I wanted one of 11 crystals of space group Pm that contain germanium with a density of 5.2 g/cm³, within 0.2 g/cm³. The candidates were calculated one by one with r2SCAN in VASP 6.6.1.

These are the candidates, along with their mean atomic mass, which is already known:

```
candidate      mean atomic mass (u)
Si3GeSn2N8                    36.17
Nb3Ir3Si2GeSn                110.29
ZrSi2GeO8                     29.00
HfTi7Si7Ge                    48.92
Ni6Ir2Si3Ge                   74.46
K2GeSnCl6                     48.22
Pd2Pt2Si3Ge                   94.99
WGeO5                         48.07
Co2Pt2SiGe3                   94.25
Pd4Ge2SnPb                   112.11
NiPt3Si2Ge2                  105.67
```

What helps here is that, in earlier results for crystals of space group Pm that contain germanium, a higher mean atomic mass has mostly come with a higher density. So the mean atomic mass can guide which one to check. I started with NiPt3Si2Ge2, which gives 11.7 g/cm³. Too high. Moving to a lower mean atomic mass, the next candidate is WGeO5 (48.07 u), which gives 7.0 g/cm³. That's too high, so next is a crystal with a lower mean atomic mass: ZrSi2GeO8, at 29.00 u. It gives 5.1 g/cm³. This one meets the target of 5.2 g/cm³, so the search ends here after three runs.